For Li2ZrN2 (P-3m1), the Debye temperature depends on the biaxial strain in the (0001) plane. This search finds the biaxial strain in the (0001) plane that gives a Debye temperature of 782.1 K, within 1.0 K. The calculations are done with PBEsol in Quantum ESPRESSO. The available settings are limited to -1.6, -0.8, 0, +0.8 and +1.6 %.

Run one uses 0 %. It yields 790.3 K.

Since the value is too high, the setting has to change. Which way to change it is unknown after one run. The run at -1.6 % gives 802.9 K.

The linear estimate through the two latest points is +1.04 %. Rounded to an available setting, this is +0.8 %. The calculation there gives 782.7 K.

This meets the tolerance. The workflow ends the search.